Selecting among crystals of three elements by their Debye temperature

Among 13 crystals of three elements, we look for one with a Debye temperature of 109.8 K, within 20.0 K, calculating the Debye temperature with PET-OMat-S in UPET 0.3.1 for one candidate at a time. Each candidate's mean nearest-neighbour distance is already available from earlier calculations, and we list these values here.

```
candidate          mean nearest-neighbour distance (Å)
Ti3NbN4 (Pm-3m)                                 2.1566
Ag3PbP7 (P2_1/m)                                2.3325
HgSnSe2 (R-3m)                                  2.9614
Al6InN7 (R-3m)                                  2.0662
W5Mo3N8 (C2/m)                                  2.1736
MgNi4S6 (R-3)                                   2.3235
Co4WMo (P-6m2)                                  2.4495
Ti4Co3Ni (Im-3m)                                2.5846
HfFe6Si6 (P6/mmm)                               2.4082
CuAgRh (P3m1)                                   2.6572
V6GaPb (Pm-3)                                   2.4045
Fe2CoNi (Imm2)                                  2.4823
CrCoTe4 (P2_1/c)                                2.6270
```

We are guided by earlier results for crystals of three elements, in which a larger mean nearest-neighbour distance mostly came with a lower Debye temperature. The first candidate is Al6InN7, with a Debye temperature of 917.2 K. To bring the result down, we pick a crystal with a larger mean nearest-neighbour distance, namely HgSnSe2 (2.9614 Å), and obtain 103.5 K. This is within the tolerance of the target value, so this crystal is the one we were looking for, found after two runs.